**Which biaxial strain in its plane gives NbReS4 (single layer) the wanted minimum direct gap**

At which biaxial strain in its plane does the minimum direct gap of NbReS4 (single layer) reach 1.46 eV, within 0.01 eV? We answer this with LDA calculations in Quantum ESPRESSO 7.5. All calculations use structures relaxed beforehand with PBE. We can run calculations only at 0, +0.8, +1.6 and +2.4 %.

A first run at 0 % returns 1.52 eV. An extreme setting gives the first value, and that value is too high. The search therefore continues on the one remaining side with +0.8 %, which returns 1.46 eV. This lies within the tolerance of the target, so the search ends here.